Which biaxial strain in the (0001) plane gives AlAgS2 (P6_3/mmc) the wanted mean nearest-neighbour distance

The question here is which biaxial strain in the (0001) plane brings the mean nearest-neighbour distance of AlAgS2 (P6_3/mmc) to 2.3804 Å, within 0.0004 Å. I ran r2SCAN in the unnamed code to find it. The available runs cover 0, +1, +2 and +3 % and nothing in between.

Starting at 0 %, I obtain 2.3722 Å. At this point the value was too low, and it is known that stretching a crystal usually moves its atoms apart. Following that, I tried +1 %, which gave 2.3749 Å. A linear estimate gives about +3.0 %. The nearest available setting is +3 %, and there the value is 2.3803 Å. This result meets the target within the tolerance, and three runs were enough.